## Search over biaxial strain in the (0001) plane for a target mean nearest-neighbour distance in NaSb3O9 (P6/mmm)

The task is to find the biaxial strain in the (0001) plane at which the mean nearest-neighbour distance of NaSb3O9 (P6/mmm) reaches 2.016 Å, within 0.002 Å, using PET-OMat-S calculations in UPET. The available settings were limited to -2, -1, 0, +1 and +2 %.

The first run, at 0 %, gives 2.029 Å. So far the result is too high, and because stretching a crystal usually moves its atoms apart, the search moves to -2 %. There the calculation gives 2.004 Å. Drawing a straight line through the last two results puts the target at about -1.0 %. Of the available settings, -1 % is nearest, and it gives 2.017 Å. With this value inside the tolerance, the search stops after three runs.

The table that follows gives every run in the sequence in which it was carried out.

| strain (%) | mean nearest-neighbour distance (Å) |
|---|---|
| 0 | 2.029 |
| -2 | 2.004 |
| -1 | 2.017 |